For LaScS3 (Pnma), the biaxial strain in the (010) plane is sought at which the volume per atom equals 22.59 Å³ to within 0.03 Å³. The volume per atom is calculated with PET-MAD-S 1.6 using UPET 0.3.1. No settings other than -2.25, -1.5, -0.75 and 0 % could be computed in this series.

The first run, at −0.75 %, gave 22.79 Å³. Since the value so far is too high and stretching a crystal usually gives it more volume, the search continued with −1.5 %. This run gave 22.59 Å³. The target is thus met within the tolerance, and the search concludes.